The aim is to find which of 9 crystals of space group Pmm2 has a formation energy of -2.036 eV/atom, to within 0.070 eV/atom. The formation energy is calculated with PW91 in GPAW 26.7.0, one candidate at a time.

The following table lists the volume per atom of the candidates, drawn from calculations carried out earlier.

```
candidate	volume per atom (Å³)
KScSn2O6	13.9
KScHf2O6	14.5
TiTa2NbSi8	15.0
CdHgTeSe	33.1
AlGaSbP	25.2
AlGaSbAs	26.7
CdPbTeSe	38.0
Al2AsP	22.1
Hf2TiNbSi8	15.7
```

Earlier results for crystals of space group Pmm2 show that those with a larger volume per atom mostly have a higher formation energy. This trend, which holds for crystals of space group Pmm2, guides the choice of candidates.

The search starts with Al2AsP, which gives -0.599 eV/atom.

The result is above the target, which points to a crystal with a smaller volume per atom. KScSn2O6, whose volume per atom is 13.9 Å³, gives -2.014 eV/atom.

The search therefore ends here, after two runs, with this crystal as the answer.